Finding a given mean nearest-neighbour distance among crystals of space group P-1 that contain fluorine

We look for a mean nearest-neighbour distance of 1.26 Å, within 0.01 Å, among 11 crystals of space group P-1 that contain fluorine. Each candidate gets its own rVV10 calculation in the unnamed plane-wave code.

Each candidate's mean atomic mass is already available. The table shows it:

\begin{tabular}{lr}
\hline
candidate & mean atomic mass (u) \\
\hline
H7C14N2F & 9 \\
SnAs2H22C16Br6F2 & 20 \\
SiH22C16Br6N2F2 & 16 \\
MnSb2F12 & 35 \\
H11C23S2O2F5 & 11 \\
PH2C8OF3 & 13 \\
AsH2C8SF3 & 17 \\
C4S3F4 & 20 \\
SnH22C16Br6N2F2 & 18 \\
PH2C8SF3 & 15 \\
HgH4C3NF2 & 27 \\
\hline
\end{tabular}

Among crystals of space group P-1 that contain fluorine, those with a higher mean atomic mass mostly have a larger mean nearest-neighbour distance. We use this trend to choose the next candidate.

1. We start with SnAs2H22C16Br6F2, which gives 1.40 Å.
2. Above target. We move to a lower mean atomic mass and calculate PH2C8SF3, at 15 u. This gives 1.35 Å.
3. This is too high. The next candidate should have a lower mean atomic mass. H11C23S2O2F5, at 11 u, gives 1.26 Å.

The result matches the target within the tolerance. The search ends with this crystal after three runs.